This memo records a search for the share of P replaced by Sb at which GaP (wurtzite) has a density of 4.4 g/cm³, within 0.1 g/cm³, using BEEF-vdW in VASP. Calculations can be carried out for 0, 25, 50, 87.5 and 100 % only, and at no other setting.

A first calculation at 0 % returns 4.0 g/cm³. The first run used an end setting of the range and the result was too low. Only settings on one side remain. The next run uses 50 %, which gives 4.8 g/cm³. Drawing a straight line through the last two points puts the target near 25 %. The run at 25 %, the closest available setting, gives 4.4 g/cm³. This meets the target. Final setting: 25 %. Final value: 4.4 g/cm³. Runs used: three runs.